Selection by volume per atom within a set of crystals that contain sulfur

To determine which of 12 crystals that contain sulfur has a volume per atom of 30.308 Å³ (tolerance 0.900 Å³), successive PBE calculations were performed in VASP 6.6.1, one candidate at a time.

The mean atomic mass of every candidate is known in advance and is given in the following table.

```
candidate   structure  mean atomic mass (u)
La2TiS2N2       P-6m2                    60
La2TeS2         P-3m1                    94
CdS         rock salt                    72
Ba2ZnS3           P-6                    73
Cd3CoSe2S2       Amm2                    77
Cs2S3          Cmc2_1                    72
Cd2SeSO8         Amm2                    39
Zn4As2S        P4/mmm                    63
Na6CS           P-6m2                    23
Ni2AsPS2         P2_1                    48
Cd8SeS7          P3m1                    75
Hf2TiS6          Immm                    66
```

Earlier data for crystals that contain sulfur suggest that the mean atomic mass and the volume per atom vary together: where the mean atomic mass is higher, the volume per atom is mostly larger as well. The choice of candidates followed this pattern.

The initial candidate was Cd3CoSe2S2, whose volume per atom came out at 25.738 Å³.

The result lies below the target. The next candidate, La2TeS2, has a higher mean atomic mass (94 u) and gave 30.451 Å³.

This crystal thus satisfies the target of 30.308 Å³ and concludes the search.